How the thickness of a film with (11-20) faces controls the work function of Al3Ni (R-3m)

The task is to find the thickness of a film with (11-20) faces that brings the work function of Al3Ni (R-3m) to 4.270 eV, within 0.010 eV. Each run is a calculation with PBE in VASP 6.6.1. Calculations are available only at the following settings: 4.3, 5.7, 7.2 and 8.6 Å.

At 7.2 Å, the starting point, the value is 4.225 eV. The result lies too low. A single run cannot tell us the direction. A second run at 8.6 Å gives 4.173 eV.

This step took us in the wrong direction. A run at 5.7 Å, on the other side, gives 4.264 eV. The target of 4.270 eV is thus met. The search required three runs.